# Finding the strain along [11-20] under uniaxial stress at which MoN (NiAs type) reaches a given Fermi velocity

I looked for the strain along [11-20] under uniaxial stress at which the Fermi velocity of MoN (NiAs type) comes to 6.930 ×10⁵ m/s, within 0.009 ×10⁵ m/s, using PBEsol in Quantum ESPRESSO 7.5. We can only run the calculations at 0, +1, +2 and +3 %.

At 0 %, the first run gives 6.976 ×10⁵ m/s.

With the first run at the limit of the range giving a value that was too high, every remaining setting lies on one side of it. Next in line was +2 %, which gave 6.866 ×10⁵ m/s.

The linear estimate from the last two runs is about +0.8 %. The closest setting available is +1 %, giving 6.932 ×10⁵ m/s.

That is close enough to 6.930 ×10⁵ m/s, so no further runs are needed.